The aim is to find the pressure that brings the density of Si3GeSnC3 (P3m1) to 4.663 g/cm³ within 0.020 g/cm³. We calculate this with TPSS in VASP. We compute this quantity only at 0, 3, 6, 9 and 12 GPa.

A first calculation at 0 GPa gives 4.560 g/cm³. So far the value is too low. The known trend that pressure raises the density points toward 3 GPa, and the run there produces 4.658 g/cm³. The result meets the tolerance, and no further runs are needed.